The mean nearest-neighbour distance of YFe2Si2 (I4/mmm) is to reach 2.305 Å, within 0.004 Å, by choice of the thickness of a film with (100) faces. Runs use SevenNet-0 in SevenNet. Runs are possible only at the following settings: 3.9, 5.9, 7.8 and 9.8 Å.

The search starts at 5.9 Å, with a result of 2.372 Å.

Too high. With one run the direction is unknown, so a second run is made at 9.8 Å: 2.385 Å.

The change was in the wrong direction. A run at 3.9 Å yields 2.305 Å.

This is within the tolerance. The search is complete after three runs.